We looked for the biaxial strain in the (010) plane at which the mean nearest-neighbour distance of TaNbN2 (Pmm2) comes to 2.242 Å, allowing a tolerance of 0.002 Å. Each run used PBE in VASP. Bear in mind that we can only look at -1, 0, +1 and +2 %, since those are the settings for which runs can be done here.

The first run, at 0 %, gives 2.228 Å. The value so far is too low. Since stretching a crystal usually moves its atoms apart, the next setting to try is +1 %, which gives 2.242 Å. The search is finished: the result lies within the tolerance, reached in two runs.